Density among crystals of space group P6/mmm

The search looked for a density of 5.2 g/cm³, within 0.2 g/cm³, among 10 crystals of space group P6/mmm. Each candidate was calculated in turn in Quantum ESPRESSO at the PBE level.

The mean atomic mass was already known for each candidate and is listed below.

| candidate | mean atomic mass (u) |
|---|---|
| Li3As | 24 |
| ZrP2 | 51 |
| LaPd5 | 112 |
| In2O3 | 56 |
| NaSb3O9 | 41 |
| NaHg2 | 141 |
| ScB2 | 22 |
| TlBi2 | 207 |
| VAl2 | 35 |
| LuSi2 | 77 |

In earlier results for crystals of space group P6/mmm, those with a higher mean atomic mass tended to have a higher density. Candidates were chosen with this in mind.

The search began with ScB2, which gave 3.7 g/cm³. Since the value fell short of the target, the next candidate was ZrP2, with a higher mean atomic mass of 51 u. Its result was 5.1 g/cm³. The search ended here, since this was the crystal that had been sought.